The target is a minimum direct gap of 4.230 eV for MgZnSi2N4 (Pc), within 0.030 eV, and the setting to be found is the pressure. All runs use PBEsol in the unnamed code. The available settings are limited to 0, 5, 10 and 20 GPa, and no runs are possible between or beyond them.

A first run at 0 GPa gives 4.010 eV. The starting setting sat at the edge of what is available, and the value it produced is too low. That leaves only settings on one side. Running 5 GPa next gives 4.216 eV. With this result inside the tolerance, the search for 4.230 eV is complete after two runs.